Target: a minimum direct gap of 3.61 eV for LiC (Immm), within 0.02 eV, reached by adjusting the biaxial strain in the (001) plane. Method: PBEsol, in VASP. We can perform runs at -2.4, -1.2, 0, +1.2 and +2.4 %, but at no other settings.

Starting at -2.4 %, the result is 3.20 eV. At the outer end of the range, the first run fell short of the target. This leaves one direction open, and the protocol continues with 0 %. The value obtained there is 3.42 eV. A linear estimate from the last two points puts the target near +2.1 %, so the run is made at +2.4 %, the closest setting available, and gives 3.62 eV. The result lies close enough to the target of 3.61 eV, and the search stops after three runs.